We look for a crystal with a maximum gap near the Fermi level of 0.40 eV within 0.10 eV among 11 point defects in crystals that contain silicon. Each candidate gets its own r2SCAN calculation in the unnamed code. Earlier calculations supply the distance to the site's neighbours for all candidates. We list them in the table below.

```
candidate,crystal structure,defect,mean distance to neighbours (Å)
MgSiP2,I-42d,"Ga-doped, cell of 64 atoms",2.348
Si3GeO8,P2/m,"Al-doped, cell of 48 atoms",1.866
SiC,R-3m,7.14% Ga,2.024
SiGeSn2O8,Cmm2,"In-doped, cell of 48 atoms",2.112
CdSiSnO5,C2/c,"In-doped, cell of 32 atoms",2.019
SiGe4,R-3m,"Al-doped, cell of 70 atoms",2.457
Si3Ge4,Imm2,16.7% As,2.464
SiGeO4,Cmmm,"Cl-doped, cell of 24 atoms",2.188
SiGe,P1,"Al-doped, cell of 48 atoms",2.435
BeAg2SiS4,I-4,"Sn-doped, cell of 40 atoms",2.405
Si2CN4,Aea2,"Sn-doped, cell of 28 atoms",1.876
```

Among point defects in crystals that contain silicon, a larger distance to the site's neighbours mostly goes with a smaller maximum gap near the Fermi level, according to earlier results. This guides our choice of candidates.

1. A first calculation for In-doped SiGeSn2O8 yields 2.38 eV.
2. We need a larger distance to the site's neighbours and take Al-doped SiGe4, with 2.457 Å. It returns 0.61 eV.
3. The result exceeds the target. Next comes Si3Ge4 with 16.7% As, whose distance to the site's neighbours is larger at 2.464 Å, and it yields 0.35 eV.

That matches the target 0.40 eV within the tolerance, and the search stops at this crystal after three runs.